Among 14 crystals that contain yttrium, a crystal with a formation energy within 0.1000 eV/atom of -0.8321 eV/atom is sought. Each candidate is calculated in turn with PBEsol, using VASP.

Values of the mean nearest-neighbour distance for all candidates were available from earlier calculations and are collected below.

```
candidate       structure  mean nearest-neighbour distance (Å)
Y3Sc2InN6            P3m1                                2.332
La3Y3Ta2O14            C2                                2.112
Y3Al3NiPd2            P-6                                2.711
Y2Al3GaN6              Cm                                1.953
Y2AgAu            Heusler                                3.084
Y6ScGaN8             R-3m                                2.354
YHF2               P4/mmm                                2.141
YZn2          cubic Laves                                2.843
LaYAl2O6           P2_1/c                                1.856
YSc2InN4             P4mm                                2.228
LaY3Te4O4              C2                                2.469
LuYAu2Bi4            P4mm                                3.080
Cs2Y2Hg2SeS5         Amm2                                2.721
Y3ScSi6N8O6            Cm                                1.783
```

Earlier results for crystals that contain yttrium show that those with a larger mean nearest-neighbour distance mostly have a higher formation energy. This trend guides the choice of candidates. The search begins with YHF2. Its formation energy is -2.8163 eV/atom. This lies below the target. With its larger mean nearest-neighbour distance of 3.080 Å, LuYAu2Bi4 is calculated next and gives -0.5227 eV/atom. Joining the last two results by a straight line gives about 2.953 Å as the mean nearest-neighbour distance for the target. YZn2, with 2.843 Å, is nearest among those left and gives -0.3619 eV/atom. Contrary to the rule of thumb, YZn2 lies further from the target. The mean nearest-neighbour distance alone does not decide the result, and the search goes on. Being above the target, this calls for a smaller mean nearest-neighbour distance. Y3Al3NiPd2, at 2.711 Å, gives -0.7810 eV/atom. The crystal matches the target value -0.8321 eV/atom within the tolerance, which ends the search.